# Finding the pressure that gives BaO (NiAs type) the band gap we want

Our goal here is a band gap of 4.03 eV for BaO (NiAs type), within 0.02 eV. We vary the pressure and calculate each setting with DD-PBE0 in VASP 6.6.1. Before these calculations, we relax the crystal structures with a different method, HSE06. We can only run calculations at 0, 4, 8, 12 and 16 GPa, so those are the settings we have to work with.

Running first at 0 GPa, we get 4.28 eV. Starting at an end of the range, we get a value that is too high. That leaves one direction to search in. 8 GPa comes next and gives 4.16 eV. A straight line through the last two runs hits the target at about 16.7 GPa. The nearest setting we can use is 16 GPa, and it gives 4.00 eV. Now the target sits between the results at 8 GPa and 16 GPa, so we run 12 GPa, which lies between them, and get 4.08 eV. Here the search runs out of settings. 4.03 eV sits between what 12 GPa and 16 GPa give, and those two are neighbours, but each falls outside the tolerance. The best we have is 16 GPa at 4.00 eV. A straight line between their results crosses 4.03 eV near 14.5 GPa.

This table collects the runs described above, in the order we did them.

| pressure (GPa) | band gap (eV) |
|---|---|
| 0 | 4.28 |
| 8 | 4.16 |
| 16 | 4.00 |
| 12 | 4.08 |